The aim is to find which of 11 crystals with the rock-salt structure has a lattice parameter a of 5.05 Å, within 0.08 Å. The lattice parameter a is calculated for one candidate at a time with RPBE in GPAW 26.7.0.

Each candidate's mean atomic mass is known in advance and is given in the following table.

| candidate | mean atomic mass (u) |
|---|---|
| LaBi | 173.94 |
| InN | 64.41 |
| YAs | 81.91 |
| TiN | 30.94 |
| AlP | 28.98 |
| LaP | 84.94 |
| PbTe | 167.40 |
| LuBi | 191.97 |
| PbS | 119.63 |
| MgS | 28.18 |
| PbSe | 143.09 |

The next candidate was chosen using a trend from earlier results for crystals with the rock-salt structure: a higher mean atomic mass mostly goes with a larger lattice parameter a. The first calculation, for YAs, gives 5.87 Å. Because this is too high, we move to a lower mean atomic mass and calculate AlP, whose mean atomic mass is 28.98 u. This gives 5.10 Å. This is within the tolerance, and the search ended after two runs with this crystal.